### Adjusting biaxial strain in the (0001) plane to reach a target density for Al2GaInO6 (R3)

At which biaxial strain in the (0001) plane does the density of Al2GaInO6 (R3) come to 5.57 g/cm³ within 0.01 g/cm³? This was determined from a series of PBE calculations performed with VASP 6.6.1. Runs are available at -1.2, 0, +1.2 and +2.4 % and at no other settings.

The first run, at +1.2 %, gives 5.40 g/cm³. Because stretching a crystal usually lowers its density, a result that is too low points towards 0 %. The calculation at that setting gives 5.48 g/cm³. A linear estimate based on the last two points places the target near -1.3 %. We therefore ran at -1.2 %, the closest setting available, and obtained 5.57 g/cm³. As this falls within the tolerance, the search stops, having taken three runs in total.